# The band gap of Ga2SiO5 (Pnnm) as a function of biaxial strain in the (010) plane

We search for the biaxial strain in the (010) plane that brings the band gap of Ga2SiO5 (Pnnm) to 3.200 eV, with a tolerance of 0.008 eV. Each run uses PBE in CP2K. Only the settings -0.5, 0, +0.5 and +1 % are available for runs.

We start at 0 % and obtain 3.147 eV. Since the value is too low and the direction is unknown, we try -0.5 %. This gives 3.202 eV. The result lies within the tolerance, and the target of 3.200 eV is met after two runs.